**Finding the thickness of a film with (101) faces that gives ZrO2 (P4_2/nmc) a target minimum direct gap**

The search looks for the thickness of a film with (101) faces that brings the minimum direct gap of ZrO2 (P4_2/nmc) to 5.412 eV within 0.002 eV, using HSE06 calculations in the unnamed plane-wave code. Before these calculations, each structure was relaxed with r2SCAN. The available settings are 5.9, 8.8, 11.8 and 14.7 Å. Runs at other settings are not possible.

At 5.9 Å, the first calculation gives 5.558 eV.

Result of the first run, at the edge of the range: too high. The search therefore moves to the only side left and runs 11.8 Å, obtaining 5.411 eV.

The tolerance is met, which completes the search after two runs.